For TaSe2 (P6_3/mmc), the biaxial strain in the (0001) plane was sought at which the density equalled 9.557 g/cm³ to within 0.030 g/cm³. The density was calculated with PBE+D3(BJ) using GPAW 26.7.0. No settings other than -3.6, -2.4, -1.2 and 0 % could be used for the runs.

The first run, at 0 %, gave 9.014 g/cm³. The current value was too low, and because stretching a crystal usually lowers its density, the search turned to the side this implied. At -1.2 % the result was 9.189 g/cm³. From a linear estimate based on the last two runs, the target was expected at about -3.7 %. The next run, at -3.6 %, gave 9.560 g/cm³. The search was completed at -3.6 %, where the value of 9.560 g/cm³ met the target.